# Matching a wanted phonon-limited resistivity at 300 K within a set of crystals that contain copper

The aim is to find, among 13 crystals that contain copper, a crystal whose phonon-limited resistivity at 300 K is 17 μΩ cm to within 2 μΩ cm. Candidates are calculated one after another using r2SCAN in the unnamed code. Earlier calculations provide the Drude plasma energy for every candidate, as given in the following table.

| candidate | structure | Drude plasma energy (eV) |
|---|---|---|
| AlCu3 | I4/mmm | 8.642 |
| MgCuSn | half-Heusler | 7.105 |
| Cu2Rh | CdI2 type | 6.795 |
| Al2CuIr | Heusler | 7.351 |
| AlCuMo | Imma | 3.299 |
| Al3Cu | I4/mmm | 10.593 |
| InCuPd2 | I4/mmm | 7.046 |
| Cu3Au | I4/mmm | 8.244 |
| TiAlCuIr | F-43m | 3.915 |
| Al2Cu | I4/mcm | 8.642 |
| TiCu4Ru | F-43m | 2.479 |
| Cu4Mo | I4/m | 3.058 |
| Al3NiCuRu | P3m1 | 5.423 |

Previous calculations on crystals that contain copper show that a lower phonon-limited resistivity at 300 K is mostly found together with a higher Drude plasma energy. The next candidate is chosen with this in mind.

The first candidate is Al3Cu, with a phonon-limited resistivity at 300 K of 4 μΩ cm.

Being too low, the last result points to a lower Drude plasma energy. AlCu3, with 8.642 eV, is calculated next and gives 4 μΩ cm.

The value lies below the target. Moving to a lower Drude plasma energy, the next choice is Al2CuIr (Drude plasma energy: 7.351 eV), with the result 12 μΩ cm.

A straight line through the last two results puts the target at a Drude plasma energy of about 6.544 eV. Of the remaining candidates, Cu2Rh comes closest (6.795 eV), and it gives 10 μΩ cm.

Cu2Rh does not follow the expected trend: its result lies further from the target. This shows that Drude plasma energy is not all that counts. The search continues. Since the value falls short of the target, the next candidate has a lower Drude plasma energy. This is Al3NiCuRu (5.423 eV), which yields 17 μΩ cm.

This crystal therefore meets the requirement, and the search concludes after five runs.